We search for the strain along [1-100] under uniaxial stress that brings the band gap of Li2HCl (R-3m) to 3.769 eV ± 0.020 eV. All runs use PBE in Elk 10.4.9. The geometries used here come from a prior PBEsol relaxation. The choice of setting is limited to 0, +1, +2 and +3 %.

At 0 %, the first run gives 4.072 eV. The first run used a setting at one end of the range. Its result was too high. Only settings on one side remain, so the next run uses +1 %. It gives 3.962 eV.

From a straight line through the last two points, the target lies at about +2.8 %. The run at +3 % gives 3.761 eV. The result meets the target of 3.769 eV within the tolerance. The search ends after three runs.